**A target density among crystals of space group P4/mmm**

This section looks for a crystal among 9 crystals of space group P4/mmm whose density is 3.45 g/cm³, give or take 0.20 g/cm³. Candidates are calculated one by one with SevenNet-l3i5 in SevenNet 0.13.0. Each candidate's mean atomic mass is known in advance, as the following table shows.

| candidate | mean atomic mass (u) |
|---|---|
| Ca6GeSnO2 | 46.4 |
| ScRuBi2O6 | 66.0 |
| Mn2ZnCdO4 | 44.0 |
| Ca2TiNbO6 | 31.7 |
| La3TiAl2O9 | 44.2 |
| SrCaSn2Se6 | 83.9 |
| Cd2TeS | 96.1 |
| NbInPb2O6 | 71.8 |
| LaSiB12 | 21.2 |

For crystals of space group P4/mmm, a higher mean atomic mass has mostly gone along with a higher density in earlier results. That trend guides which candidate to try.

The first candidate is Ca2TiNbO6, with a density of 4.18 g/cm³. Too high, so a lower mean atomic mass is called for. The next choice is LaSiB12, at 21.2 u, and it yields 3.42 g/cm³. This is the crystal we were looking for, so the search stops here.